The maximum atomic spin moment of 17 crystals that contain mercury is calculated one by one with PBEsol (unnamed code) until one reaches 1.27 μB within 0.10 μB.

Known values of volume per atom from previous calculations, per candidate:

| candidate | structure | volume per atom (Å³) |
|---|---|---|
| CoHg3O4 | Pm | 15.6 |
| FeHgPb2O4 | P4/mmm | 16.7 |
| Mn2ZnHgSb4 | P-3m1 | 21.4 |
| MnHgSeS | R3m | 20.2 |
| MnHg2S3 | I-4m2 | 23.3 |
| CrHgPb2S4 | P4/mmm | 26.3 |
| Mg2CuHg3O6 | C2/m | 13.1 |
| CeHgPd | P-62m | 21.7 |
| Mn2CdHgS4 | P3m1 | 23.1 |
| MnNi2Hg | Heusler | 13.2 |
| Ca2CrHgS4 | P4/mmm | 25.5 |
| CoHgPb2O4 | P4/mmm | 16.2 |
| Eu2HgTe2Se | I4/mmm | 30.2 |
| Sr2CrHgS4 | P4/mmm | 26.7 |
| FeHgSb2 | P-3m1 | 21.5 |
| MgCoHg2O4 | Cm | 13.9 |
| Ba2FeHgS4 | P4/mmm | 27.3 |

For crystals that contain mercury, earlier results give a trend: where the volume per atom is larger, the maximum atomic spin moment is mostly larger. The choice of candidates follows this. The first candidate, Ca2CrHgS4, gives 2.71 μB. Too high, so the search moves to a smaller volume per atom. MnHgSeS, with 20.2 Å³, gives 2.47 μB. Above target, so smaller volume per atom next: CoHgPb2O4, volume per atom 16.2 Å³, gives 1.21 μB. Accepted as the crystal looked for. Total: three runs.